Search over pressure for a target lattice parameter a of LiZnP (half-Heusler)

The aim was to find the pressure at which the lattice parameter a of LiZnP (half-Heusler) reached 5.504 Å, within 0.010 Å. Each run was a PET-MAD-S 1.6 calculation in UPET. Runs were possible only at 0, 3, 6, 9 and 12 GPa.

The first run, at 0 GPa, gave 5.710 Å. At this point the result was too high. It is known that pressure usually shortens the lattice parameters, so the search moved to 3 GPa. This gave 5.631 Å. The straight line through the two latest points met the target at about 7.8 GPa. At 9 GPa, the nearest available setting, the result was 5.505 Å. This met the target within the tolerance. In all, three runs were made.